## Setting the share of Sr replaced by Ba for a target effective electron mass in SrSnO3 (I4/mcm)

The task is to find the share of Sr replaced by Ba at which SrSnO3 (I4/mcm) has an effective electron mass of 0.282 mₑ, within 0.002 mₑ. Calculations with PBE, run in the unnamed plane-wave code, provide the answer. The available runs cover 0, 25, 75 and 100 % and nothing in between.

We start at 0 % and obtain 0.288 mₑ. An extreme setting was tried first, and the result was too high. The settings on the far side of it do not exist, so the search turns to 25 %. This run gives 0.282 mₑ. With the target reached within the tolerance, no further runs are needed. In total the search took two runs.